We want the share of Pb replaced by Sn at which PbTe (rock salt) has a lattice parameter a of 6.3487 Å, with a tolerance of 0.0090 Å. Each run is an r2SCAN+rVV10 calculation in the unnamed code. Only the following settings can be used in a run: 0, 25, 50, 75 and 100 %.

The first setting tried is 50 %, which gives 6.4134 Å. This is too high. One run does not show which direction to go, so a second run is made at 100 %. It gives 6.3290 Å.

Since the target falls between the values at 50 % and 100 %, we try 75 %, between these two settings. The result is 6.3723 Å. The search ends without a match. The target of 6.3487 Å lies between the results for the neighbouring settings 75 % and 100 %, but neither result is within the tolerance. The closer of the two is 100 %, with 6.3290 Å. A straight line between the two results reaches the target at about 89 %.